Target: an effective hole mass of 0.583 mₑ within 0.040 mₑ, among 11 crystals of space group C2/m. Each candidate is calculated in turn with PBE+D3(BJ) in GPAW 26.7.0. Values of band gap for the candidates, taken from earlier calculations:

```
candidate	band gap (eV)
Ti3Br4Cl2F6	0.71
ZrSn3Se2S6	0.34
LiAsBr4	1.93
YCl3	4.49
Zr2Hf3S10	0.72
Hf2SnS6	0.68
NbBiBr8	0.39
ZrHf4S10	0.79
Zr3Se2S4	0.45
ZrHf3S8	0.77
Hf4TiS10	0.40
```

For crystals of space group C2/m, earlier results link a larger band gap mostly to a larger effective hole mass. The search uses this to choose candidates.

The first candidate is Zr2Hf3S10, with an effective hole mass of 0.641 mₑ.

This is too high, so a crystal with a smaller band gap comes next: Zr3Se2S4, with 0.45 eV. It gives 0.560 mₑ.

This crystal meets the target 0.583 mₑ within the tolerance and ends the search after two runs.